We search 12 crystals that contain sodium for one with a density of 4.17 g/cm³, give or take 0.10 g/cm³, running PBE in the unnamed plane-wave code for one candidate at a time. The table below gives the mean atomic mass, known in advance, for each candidate.

| candidate | mean atomic mass (u) |
|---|---|
| Ba2NaRuO6 (Fm-3m) | 49.47 |
| NaHg2SI (P4/mmm) | 116.63 |
| Na3LiO2 (Ibam) | 17.98 |
| Na2TiMoO6 (P4/mmm) | 28.58 |
| NaAgO (P-42m) | 48.95 |
| Na3LiF4 (Pm-3m) | 18.99 |
| Na3PO4 (I-42m) | 20.49 |
| BaNaHfBiO6 (F-43m) | 64.38 |
| NaZn4Sb2 (R-3m) | 75.43 |
| Na3Hg2 (P4/mbm) | 94.03 |
| NaZr2BiO6 (Amm2) | 51.04 |
| Na2Se (antifluorite) | 41.65 |

Among crystals that contain sodium, a higher mean atomic mass mostly goes with a higher density, according to earlier results. The search uses this to pick candidates. We begin the search at BaNaHfBiO6, which yields 7.28 g/cm³. That is too high, so we move to a crystal with a lower mean atomic mass: Na3LiF4, at 18.99 u. It gives 2.62 g/cm³. A straight line through the last two results puts the target at a mean atomic mass of about 34.09 u. Of the candidates left, Na2TiMoO6 comes nearest (28.58 u) and gives 4.04 g/cm³. We need a higher value and turn to Na2Se, with a higher mean atomic mass of 41.65 u. It returns 2.58 g/cm³. This does not fit the rule of thumb: Na2Se lands further from the target. Other things besides the mean atomic mass matter, so we keep searching. We need a higher value and turn to NaZr2BiO6, with a higher mean atomic mass of 51.04 u. It returns 5.78 g/cm³. Linear estimate: a mean atomic mass of about 46.32 u. Nearest remaining candidate: NaAgO (48.95 u). Result: 4.13 g/cm³. This is the crystal we want, and the search ends.